Which of the films with (100) faces that contain oxygen reaches a target ionisation energy

Which of 15 films with (100) faces that contain oxygen has an ionisation energy of 6.461 eV, within 0.100 eV? The ionisation energy is calculated for one candidate at a time, with LAK in VASP. These calculations start from structures that had already been relaxed with PBEsol. Below, the band gap of each candidate is given as found in earlier calculations.

| candidate | crystal structure | film | band gap (eV) |
|---|---|---|---|
| Mg3ZnSn2O6(100) | – | 13 Å, Sn at the surface | 2.084 |
| HfO2(100) | P4_2/nmc | 3.6 Å | 4.487 |
| Hf2SeO3(100) | – | 10 Å, Se at the surface | 1.300 |
| LaCuSeO(100) | P4/nmm | 8.0 Å | 1.671 |
| SrLaGaO4(100) | I4mm | 9.6 Å | 3.140 |
| ScInO3(100) | C2/m | 11.5 Å | 2.595 |
| ZrHfO4(100) | P2_1 | 10.1 Å | 3.854 |
| ZrO2(100) | P4_2/nmc | 7.2 Å | 4.081 |
| GeO2(100) | rutile | 11.1 Å | 2.985 |
| Mg3ZnSnO5(100) | – | 9 Å, Sn at the surface | 1.086 |
| HfWO4(100) | P2_1 | 9.8 Å | 0.483 |
| TiO2(100) | P4_2/mnm | 13.8 Å | 2.736 |
| CaMnO3(100) | Pnma | 7.9 Å | 0.534 |
| NaNO2(100) | Imm2 | 5.3 Å | 2.720 |
| Mg4ZnO5(100) | – | 9 Å, Mg at the surface | 0.340 |

The choice here is guided by earlier results for films with (100) faces that contain oxygen: a larger band gap mostly comes with a higher ionisation energy.

Calculating GeO2(100) first gives an ionisation energy of 8.931 eV.

Since the value is too high, we turn to CaMnO3(100), with a smaller band gap of 0.534 eV. The result is 6.255 eV.

The result lies below the target. The next candidate therefore has a larger band gap: Mg3ZnSnO5(100), at 1.086 eV, which gives 5.421 eV.

Contrary to the rule of thumb, Mg3ZnSnO5(100) took the value further from the target. The band gap is clearly not all that counts, and the search continues. Since the value is too low, we turn to Mg3ZnSn2O6(100), with a larger band gap of 2.084 eV. The result is 5.138 eV.

For Mg3ZnSn2O6(100), the result moved away from the target. This shows that the band gap is not the whole story. The search goes on from here. Since the value is too low, we turn to TiO2(100), with a larger band gap of 2.736 eV. The result is 8.087 eV.

A linear estimate from the last two results places the target near a band gap of 2.377 eV. The closest remaining candidate is ScInO3(100) (2.595 eV), which yields 6.444 eV.

With this result, the search has found its crystal after six runs.